**Screening crystals of space group P4/mmm by longitudinal speed of sound**

We have been working through 14 crystals of space group P4/mmm to find one with a longitudinal speed of sound of 6.30 km/s, within 0.10 km/s, by calculating the longitudinal speed of sound of each candidate in turn with PBEsol in VASP. For each of the candidates, the volume per atom is available from previous calculations, as shown below.

```
candidate,volume per atom (Å³)
Y3Zn2Au,21.92
Cs2CdPbBr6,36.88
Hg2Pt,21.92
Na2HCl,19.32
Al3Cu2Ru,13.04
ZnAlRh2,13.11
Ca2MgAsN,18.87
Mn2FeNi,11.23
Ti2CN,9.58
CsMg4P3,24.60
NbPtRu2,14.52
HfTiAsC,15.02
ScAlIn2,20.25
Ti3AlRu2,14.62
```

For crystals of space group P4/mmm, previous results indicate that the longitudinal speed of sound tends to be lower where the volume per atom is larger, and the choice of the next candidate followed this trend. For Hg2Pt, the first candidate, the longitudinal speed of sound turned out to be 3.14 km/s. That was lower than wanted, so the search continued with Ti2CN, which has a smaller volume per atom at 9.58 Å³. Its result was 10.35 km/s. From a linear estimate based on the last two results we expected the target near a volume per atom of 16.51 Å³, so we took HfTiAsC, the closest remaining candidate at 15.02 Å³, and obtained 5.95 km/s. Following a straight line through the previous two results, we looked for a volume per atom near 14.59 Å³. The best match left was Ti3AlRu2, with 14.62 Å³, and it gave 6.36 km/s. The search therefore stopped with this crystal as the one being looked for.